For Ge2Sn4Te3Se3 (P2/m), runs with rVV10 in VASP 6.6.1 were used to locate the pressure that gives a mean nearest-neighbour distance of 3.024 Å ± 0.007 Å. Calculations are available only at the following settings: 0, 2, 4 and 8 GPa.

A first calculation at 0 GPa gives 3.070 Å.

As pressure usually brings the atoms closer together, and the value obtained so far was too high, the search continued with 2 GPa. The result was 3.029 Å. The search therefore ends, having required two runs in total.